**Finding the biaxial strain in the (001) plane at which CaS (rock salt) reaches a target volume per atom**

Calculations with LDA in SIESTA are used to locate the biaxial strain in the (001) plane at which CaS (rock salt) has a volume per atom of 22.6 Å³, within 0.1 Å³. Calculations are available only at 0, +0.8, +1.6 and +2.4 %.

A first calculation at 0 % yields 21.7 Å³. It is known that stretching a crystal usually gives it more volume. Given a result that is too low, the search continued with +1.6 %, which gave 22.3 Å³. From a linear estimate through the last two points, the target lies at about +2.40 %. The next run therefore uses +2.4 % and gives 22.6 Å³. The result is close enough to 22.6 Å³ to lie within the tolerance, so the search stops here.